The aim is to find the biaxial strain in the (001) plane that brings the volume per atom of Ga6P5N (C222) to 19.09 Å³, with a tolerance of 0.04 Å³. Runs were done with PET-OMat-S in UPET. Only a fixed set of settings can be used for the runs, namely -1.2, 0, +1.2 and +2.4 %.

The first run, at +1.2 %, gives 19.33 Å³. The value so far is too high. Since stretching a crystal usually gives it more volume, the next run uses 0 %, which gives 19.08 Å³. The target of 19.09 Å³ is thus met within tolerance, and the search stops here.